## Finding a target volume per atom for Ru6WMo (P-6m2) by varying the strain along [0001] under uniaxial stress

At which strain along [0001] under uniaxial stress does the volume per atom of Ru6WMo (P-6m2) reach 13.746 Å³, within 0.010 Å³? We answer this with calculations using PET-OMAD-S in UPET. Runs are available at -2, -1, 0, +1 and +2 % and at no other settings.

The first run, at 0 %, gives 13.812 Å³. The result is too high, and stretching a crystal usually gives it more volume. Following that, we choose -1 % for the next run and obtain 13.748 Å³. That is within the tolerance, and no further runs are needed.